Mean nearest-neighbour distance of FeCo2Ge (Heusler) versus pressure: search for a target value

The mean nearest-neighbour distance of FeCo2Ge (Heusler) should reach 2.458 Å, within 0.002 Å. The pressure needed for this is found by PBE calculations in GPAW 26.7.0. Calculations are available only at 0, 2.5, 5, 7.5 and 10 GPa.

We start at 0 GPa and obtain 2.489 Å. The result so far is too high. The search continues on the side indicated by the fact that pressure usually brings the atoms closer together, with 2.5 GPa giving 2.478 Å.

The last two runs, joined by a straight line, point to about 7.0 GPa. The nearest setting, 7.5 GPa, gives 2.458 Å. This lies within the tolerance, and the search is complete.